This page tracks a search through 9 crystals that contain tin for a band gap of 1.83 eV within 0.07 eV, with each candidate calculated separately in SIESTA at the WC level.

For each candidate, the volume per atom is known from earlier work, and the table below summarises it.

```json
[
  {"candidate": "Ge2SnS3", "structure": "Immm", "volume per atom (Å³)": 21.197},
  {"candidate": "Sr2SnO4", "structure": "Cmce", "volume per atom (Å³)": 15.067},
  {"candidate": "Mg2GeSnO6", "structure": "C2/m", "volume per atom (Å³)": 10.296},
  {"candidate": "Cu2PdSn", "structure": "Heusler", "volume per atom (Å³)": 14.610},
  {"candidate": "HfCd2SnO6", "structure": "R3", "volume per atom (Å³)": 13.069},
  {"candidate": "Ni3AgSn2Sb", "structure": "Cm", "volume per atom (Å³)": 17.133},
  {"candidate": "LiHgSnSb2", "structure": "P-4m2", "volume per atom (Å³)": 29.909},
  {"candidate": "SiGeSn2O8", "structure": "Pmmm", "volume per atom (Å³)": 10.796},
  {"candidate": "Zr3Sn3N8", "structure": "R-3m", "volume per atom (Å³)": 13.654}
]
```

For crystals that contain tin, earlier results suggest that the volume per atom and the band gap mostly move in opposite directions, so those with a larger volume per atom tend to have a smaller band gap. This guides the choice.

The search begins with Ni3AgSn2Sb, at 0.00 eV. Below target. The next choice is Mg2GeSnO6, with a smaller volume per atom of 10.296 Å³. Its result is 1.84 eV. With this result the search is complete, as this crystal is the one we set out to find.